With PBEsol in VASP 6.6.1, 15 crystals of three elements are calculated one at a time until a density within 0.40 g/cm³ of 6.61 g/cm³ is found. The mean atomic mass of each candidate is already known and is listed below.

| candidate | mean atomic mass (u) |
|---|---|
| SrSnSe3 (cubic perovskite) | 88.65 |
| Al5InN6 (C2/m) | 27.81 |
| Pd2RuBi3 (R-3c) | 156.81 |
| YWN3 (C2/c) | 62.95 |
| NiRuSi (P-62m) | 62.62 |
| AlWN2 (R-3m) | 59.71 |
| Zr2PC (P-3m1) | 56.36 |
| Zr3W2N5 (P-6m2) | 71.14 |
| MnBe2Co (Heusler) | 32.97 |
| Ni2Pt4Si3 (Amm2) | 109.11 |
| MgGeP2 (Pna2_1) | 39.72 |
| ZrMoO4 (P2_1) | 41.86 |
| K2CuBr4 (P4/mmm) | 65.91 |
| TaNbMo2 (Imm2) | 116.44 |
| LuNiP (half-Heusler) | 88.21 |

Earlier results for crystals of three elements show that those with a higher mean atomic mass mostly have a higher density. This guides the choice of candidates.

First to be calculated is Pd2RuBi3, with 12.12 g/cm³. Since the value lies above the target, LuNiP is chosen for its lower mean atomic mass of 88.21 u. Its result is 9.05 g/cm³. Linear estimate from the last two results: a mean atomic mass of about 33.69 u. The closest candidate left is MnBe2Co, at 32.97 u, which gives 6.06 g/cm³. The last two results, taken on a straight line, point to a mean atomic mass of about 43.13 u. The next candidate is therefore ZrMoO4 (41.86 u), giving 6.38 g/cm³. That identifies the crystal in question, and the search stops here.